This entry tracks a search over biaxial strain in the (0001) plane for Cd3HgSe2S2 (P3m1). The target is a mean nearest-neighbour distance of 2.635 Å within 0.001 Å, and each run uses PBE in CP2K. Of all possible settings, only 0, +1, +2 and +3 % can be used in a run.

A first run is made at 0 % and gives 2.618 Å. Current result is too low, and stretching a crystal usually moves its atoms apart. That points to +2 %, which comes out at 2.635 Å. Close enough to 2.635 Å. Done after two runs.